### Finding the biaxial strain in the (110) plane that gives In2CdO4 (spinel) a target density

At which biaxial strain in the (110) plane does the density of In2CdO4 (spinel) reach 6.525 g/cm³, within 0.008 g/cm³? We answer this with PET-OMat-S calculations in UPET. Our choice is restricted to 0, +0.75, +1.5 and +2.25 %, because these are the only settings at which a run can be done.

We begin with 0 %, which gives 6.633 g/cm³. At this point the value is too high. Recall that stretching a crystal usually lowers its density. Following this, we move to +1.5 %, which gives 6.527 g/cm³. This matches the target of 6.525 g/cm³ within the tolerance, so the search stops after two runs.